The biaxial strain in the (111) plane is varied until the density of ZnTe (zinc blende) comes to 5.43 g/cm³, within 0.01 g/cm³. The runs use r2SCAN in VASP 6.6.1. The search is limited to the settings 0, +0.75, +1.5 and +2.25 %, since runs are possible there and nowhere else.

At 0 %, the first value is 5.61 g/cm³.

So far the result is too high. It is known that stretching a crystal usually lowers its density. This points to +1.5 % as the next setting, which gives 5.49 g/cm³.

A linear estimate from the last two runs points to about +2.25 %. The closest setting on offer is +2.25 %. It gives 5.43 g/cm³.

This result is close enough to the target, so no further run is needed.